Among 11 crystals that contain germanium, we seek one whose mean nearest-neighbour distance is 2.86 Å within 0.04 Å, calculating candidates one by one with optB88-vdW in SIESTA.

Each candidate comes with a known mean atomic mass, listed here.

```
candidate	structure	mean atomic mass (u)
Ga3Ge2	R-3m	70.89
Mg3SiGe2P3N3	P31m	31.77
ZrHfGe2O6	Pmm2	51.10
Ge2SnO6	C2	40.00
Ta3Si4Ge2	C222	88.94
Ni2Pd4GeSn2	Pm	94.79
Sc2Ge2Se5	P-3m1	70.00
NaAlGe	P4/nmm	40.87
GeTe	wurtzite	100.11
Hf2SiGeO8	I-4m2	48.81
Ge2Sn3C	P3m1	85.57
```

The choice is guided by earlier results for crystals that contain germanium: in these, a higher mean atomic mass mostly comes with a larger mean nearest-neighbour distance.

The first candidate is Hf2SiGeO8, with a mean nearest-neighbour distance of 1.78 Å. The next candidate, GeTe, has a higher mean atomic mass of 100.11 u, chosen because the last result was too low. Its result is 2.83 Å. This is the crystal that matches 2.86 Å, found after two runs.